## Search over biaxial strain in the (001) plane for a target density of AuPdSn8 (C222)

The aim was to find the biaxial strain in the (001) plane at which the density of AuPdSn8 (C222) reached 8.30 g/cm³, within 0.02 g/cm³. This was determined by calculations with PBEsol in CP2K 2026.2. Only the settings -2.25, -1.5, -0.75 and 0 % were accessible to the calculations.

The initial setting was -2.25 %, for which 8.35 g/cm³ was obtained.

The current value was too high, and because stretching a crystal usually lowers its density, the search turned to the side this implied. At -1.5 % the result was 8.27 g/cm³.

The search ended without a setting inside the tolerance. Results at the adjacent settings -2.25 % and -1.5 % bracketed the target of 8.30 g/cm³, with -1.5 % the closer at 8.27 g/cm³. Interpolating linearly, the target would have been reached at roughly -1.78 %.